Among 17 crystals of the NiAs type, one with a volume per atom of 24.2 Å³, within 0.6 Å³, is sought. Candidates are calculated one at a time with PBE in the unnamed code. Each candidate's mean atomic mass is known beforehand and listed below.

| candidate | mean atomic mass (u) |
|---|---|
| CdSe | 95.69 |
| HfSi | 103.29 |
| MnSe | 66.95 |
| NiO | 37.35 |
| NiSe | 68.83 |
| HfN | 96.25 |
| AuSn | 157.84 |
| MnO | 35.47 |
| MoAs | 85.44 |
| BaS | 84.70 |
| MoN | 54.98 |
| InN | 64.41 |
| NiS | 45.38 |
| RhBi | 155.94 |
| MnS | 43.50 |
| GaAs | 72.32 |
| CoSn | 88.82 |

In earlier results for crystals of the NiAs type, the volume per atom is mostly larger where the mean atomic mass is higher. Candidates are chosen accordingly. For NiO, the first candidate, the volume per atom is 9.3 Å³. To bring the value up, HfN with a higher mean atomic mass (96.25 u) is calculated next: 11.8 Å³. Since the value is too low, the search moves to a higher mean atomic mass: AuSn (157.84 u), giving 23.9 Å³. The value falls inside the tolerance, so the search stops with this crystal.